Searching crystals that contain tantalum for a given minimum direct gap

The question here is which of 10 crystals that contain tantalum reaches a minimum direct gap of 2.905 eV, within 0.100 eV. Candidates are calculated one after the other with BEEF-vdW, using VASP. The following table collects the formation energy of the candidates, as found in earlier calculations.

| candidate | structure | formation energy (eV/atom) |
|---|---|---|
| Sc2TaN3O | Immm | -1.473 |
| ScTaSn2O6 | Fm-3m | -2.319 |
| Ca2ScTaO6 | Fm-3m | -3.167 |
| Ta2O5 | Pbam | -2.810 |
| Y2TaN3O | Immm | -1.709 |
| Lu2TaN3O | Immm | -1.584 |
| K2TaNbO6 | Cm | -2.653 |
| La2TaN3O | Immm | -1.787 |
| K2TaNbO6 | Fm-3m | -2.641 |
| ScTaPb2O6 | Fm-3m | -2.433 |

Among crystals that contain tantalum, earlier results suggest that the minimum direct gap mostly falls as the formation energy rises. The search uses this to choose the next candidate.

1. K2TaNbO6 (Fm-3m) is calculated first, with a result of 1.826 eV.
2. That is below the target. The next candidate therefore has a lower formation energy: Ca2ScTaO6, at -3.167 eV/atom, which gives 3.236 eV.
3. That is above the target. The next candidate therefore has a higher formation energy: Ta2O5 (Pbam), at -2.810 eV/atom, which gives 3.080 eV.
4. Too high, so the next choice is K2TaNbO6 (Cm), whose formation energy is higher (-2.653 eV/atom). The result is 2.767 eV.

This search did not find a matching crystal in four runs. Its results, read together with the search rule, place the wanted formation energy between -2.810 eV/atom and -2.653 eV/atom. No untried candidate has a formation energy within those bounds. The closest value obtained was 2.767 eV, for K2TaNbO6 (Cm).